## Tuning the mean nearest-neighbour distance of Ni3Ge (Cu3Au type) by biaxial strain in the (111) plane

For Ni3Ge (Cu3Au type), the biaxial strain in the (111) plane is sought that gives a mean nearest-neighbour distance of 2.39 Å to within 0.01 Å. Each setting is evaluated with r2SCAN in VASP 6.6.1. Runs can be carried out at -4.5, -3, -1.5 and 0 %, and at no other settings.

For the first run, at -1.5 %, the value obtained is 2.46 Å. Given that stretching a crystal usually moves its atoms apart, and that the present value is too high, the setting -3 % follows. Its result is 2.42 Å.

A straight line through the last two runs reaches the target at about -4.1 %. The nearest available setting is -4.5 %, which gives 2.39 Å. With this value inside the tolerance, no further runs are needed.